# Setting the minimum direct gap of Cd5Te4Se (R3m) by adjusting the biaxial strain in the (0001) plane

Which biaxial strain in the (0001) plane brings the minimum direct gap of Cd5Te4Se (R3m) to 0.277 eV, give or take 0.006 eV? The calculations below, done with optB88-vdW in SIESTA, settle it. All calculations start from structures already relaxed with PBEsol. Settings other than -3.6, -2.4, -1.2 and 0 % could not be run, so only those values are covered.

The first run, at 0 %, gives 0.392 eV. With the first run at the end of the range already too high, the search could only move one way. Running -2.4 % gave 0.331 eV. Drawing a straight line through the last two points puts the target near -4.5 %. At -3.6 %, the closest setting available, the result is 0.277 eV. That is within tolerance of the target, so the search stops here.